The mean nearest-neighbour distance is calculated with r2SCAN+D3(BJ) in GPAW for one candidate at a time, until one of 11 crystals that contain molybdenum gives 2.4221 Å within 0.0100 Å.

Known values of the mean atomic mass for all candidates are as follows.

```
candidate  structure  mean atomic mass (u)
TaW2MoS8        P3m1                    75
NbMo3Se8        Pmm2                    84
Ti2WMoS8          Pm                    53
MoTeS         P6_3mc                    85
WMoTe4        Pmn2_1                   132
TiMoS4         P-6m2                    45
VReMo2S8        Pmm2                    57
WMoSe4            Cm                    99
MoTe4Br          P-1                   114
HfMoS4         P-6m2                    67
WMo2S6         P-6m2                    63
```

Among crystals that contain molybdenum, a higher mean atomic mass has mostly been found together with a larger mean nearest-neighbour distance in earlier calculations, and the search is guided accordingly. The first candidate is WMoSe4, with a mean nearest-neighbour distance of 2.5240 Å. Too high. A lower mean atomic mass is chosen next, that of TaW2MoS8 (75 u), which yields 2.4183 Å. The search among the crystals ends here, since this one fulfils the condition.